Here we look for a strain along [1-100] under uniaxial stress that brings the mean nearest-neighbour distance of MoSeS (P-6m2) to 2.458 Å. The tolerance is 0.001 Å. The runs use PBE+D3(BJ) in VASP. Keep the available settings in mind. They are -2.4, -1.6, -0.8 and 0 %, and nothing in between.

Our first setting is 0 %. It gives 2.464 Å. The last value was too high. Since stretching a crystal usually moves its atoms apart, the right move is toward -1.6 %. The result there is 2.452 Å.

From the last two runs, a linear estimate puts the target at about -0.80 %. We take -0.8 %, the closest available. It gives 2.458 Å. The run at -0.8 % gives 2.458 Å, which meets the target. The search took three runs.